### Biaxial strain in the (001) plane needed for a chosen density of states near the Fermi level in InCo2CuO4 (C2/m)

The aim here is to find the biaxial strain in the (001) plane at which InCo2CuO4 (C2/m) has a density of states near the Fermi level of 0.38 states/eV per atom, give or take 0.01 states/eV per atom. Each run uses PBEsol in GPAW. Runs can be done only at -1, 0, +1 and +2 %, and at no other settings.

Run one is at 0 % and comes out at 0.43 states/eV per atom. This is too high, and the right direction is not yet known. At −1 %, the second run gives 0.38 states/eV per atom. Close enough to 0.38 states/eV per atom, so no further runs are needed.